The aim of this numerical experiment is to find the biaxial strain in the (0001) plane at which the volume per atom of ZrHf2CN (R3m) reaches 14.12 Å³, within 0.02 Å³, using PBEsol calculations in CP2K. Only the settings -1.5, -1, -0.5 and 0 % are admissible in the runs, which means that the search proceeds over these values alone.

A first calculation at 0 % gives a value of 14.41 Å³. As the current result is too high and stretching a crystal usually gives it more volume, the search continues on the side this indicates, with −1 %. That run gives 14.21 Å³. From a straight line through the last two points, the target should lie at about −1.45 %. The closest setting that can be used is −1.5 %, which yields 14.11 Å³. Since this falls inside the tolerance, the search ends, after three runs in total.